This workflow searches 11 crystals of space group Fm-3m that contain fluorine for one whose electronic permittivity equals 2.54 to within 0.03, calculating candidates one after another with PBE in VASP 6.6.1. Each candidate's band gap has been calculated before, and the table below summarizes these results.

| candidate | band gap (eV) |
|---|---|
| KNaZn2F6 | 3.43 |
| K2GaAgF6 | 2.16 |
| RbKZn2F6 | 3.64 |
| Cs2CaHgF6 | 3.33 |
| Na2NiF6 | 1.52 |
| Cs2SiF6 | 6.90 |
| Rb2SiF6 | 6.98 |
| CsRbCd2F6 | 3.19 |
| Cs2PbF6 | 3.74 |
| K2SiF6 | 7.20 |
| MgZrF6 | 6.78 |

For crystals of space group Fm-3m that contain fluorine, a larger band gap has mostly been found together with a lower electronic permittivity in earlier results. The search uses this to decide which candidate to calculate next.

Starting the search, MgZrF6 is calculated first and gives 2.00. The result falls short of the target, so the search moves to K2GaAgF6, whose band gap of 2.16 eV is smaller. It gives 2.33. Since the result lies below the target, a crystal with a smaller band gap is taken next: Na2NiF6, at 1.52 eV, which gives 2.57. This crystal satisfies the target within the tolerance, which ends the search after three runs.